# Finding the biaxial strain in the (10-10) plane that gives IrRu (WC type) the density we want

At what biaxial strain in the (10-10) plane does the density of IrRu (WC type) reach 17.846 g/cm³, to within 0.020 g/cm³? In this example we answer that question with PBEsol calculations in VASP. We are limited to a fixed set of settings here, namely -1, -0.5, 0, +0.5 and +1 %, so no other values can be chosen.

A first run at 0 % returns 17.776 g/cm³. At the moment the value is too low. It helps to recall that stretching a crystal usually lowers its density. Following this, we choose −1 %, and the result is 18.020 g/cm³. Fitting a straight line to the last two runs puts the target at about −0.29 %. Running at the nearest available setting, −0.5 %, we obtain 17.898 g/cm³. Neither −0.5 % nor 0 % gives a result within the tolerance, even though the target of 17.846 g/cm³ lies between them and they are adjacent settings. The closest result is 17.898 g/cm³, from −0.5 %. If we join the two results with a straight line, the target is reached at about −0.29 %.